Search over 11 crystals of four elements for a density of states at the Fermi level of 0.801 states/eV per atom, to within 0.020 states/eV per atom. Calculations: PBEsol in CP2K, one crystal at a time.

Previously calculated volume per atom per candidate:

| candidate | volume per atom (Å³) |
|---|---|
| Ba2ZrNbO6 (P4/mmm) | 14.4 |
| La2In3Sn2Pb (Pmmm) | 27.5 |
| HfTi2NiSi4 (Pm) | 14.9 |
| VWSi3Ge (P4mm) | 13.5 |
| CoIrRuSi6 (I4mm) | 14.3 |
| LiMg2Sc3In2 (P-4m2) | 21.3 |
| Ti3W3SiGe2 (P-62m) | 15.3 |
| Ti3Mo3SiGe2 (P-62m) | 15.3 |
| CoPtRuSi6 (I4mm) | 14.5 |
| HfSiSnC (P3m1) | 18.9 |
| TaWCN (Cm) | 10.5 |

Guide for the search: among crystals of four elements, the volume per atom and the density of states at the Fermi level have mostly risen together in earlier results, a larger volume per atom going with a higher density of states at the Fermi level. Run 1: TaWCN, with a density of states at the Fermi level of 0.091 states/eV per atom. That is below the target. Moved to a larger volume per atom with LiMg2Sc3In2, at 21.3 Å³. Result: 0.809 states/eV per atom. LiMg2Sc3In2 meets the target with 0.809 states/eV per atom, after two runs.